The task is to find the biaxial strain in the (0001) plane at which Al4In4Sb3AsP4 (R3m) has a volume per atom of 27.525 Å³, to within 0.040 Å³. Each run uses PBE in the unnamed plane-wave code. Runs can only be done at -1, -0.5, 0, +0.5 and +1 %. Nothing in between is available.

Starting at 0 %, the calculation returns 27.336 Å³. The value so far is too low. Since stretching a crystal usually gives it more volume, the next run moves to +0.5 %, which gives 27.538 Å³. This meets the tolerance, which ends the search after two runs. Interpolation puts the setting for exactly 27.525 Å³ at roughly +0.468 %.